The question was at which share of Co replaced by Fe the lattice parameter a of Co (P6_3/mmc) reaches 2.507 Å, to within 0.001 Å. I've tried to answer it with MEAM calculations in LAMMPS. Bear in mind that the only settings available for runs are 0, 2.78, 6.25 and 25 %.

At 0 %, the starting point, the result was 2.502 Å.
The opening run took the setting at one limit of the range and fell short. Every remaining candidate therefore lay on one side, and 2.78 % came next, giving 2.504 Å.
A linear estimate from the last two points puts the target at roughly 6.9 %, so the next run was at 6.25 %, the closest available setting, giving 2.507 Å.
That falls within the tolerance, so no further runs were needed.